The question is at which biaxial strain in the (11-20) plane the volume per atom of TaNbC (P-3m1) reaches 14.41 Å³, within 0.03 Å³. I answered it with PET-OMat-S calculations in UPET. We can run the calculations at -1.5, -0.75, 0, +0.75 and +1.5 % and at no other setting.

At +0.75 %, the first calculation gives 14.28 Å³.

So far the value is too low. The next setting follows from the fact that stretching a crystal usually gives it more volume, which points to +1.5 %. Its result is 14.43 Å³. That is within the tolerance, so the search stops here.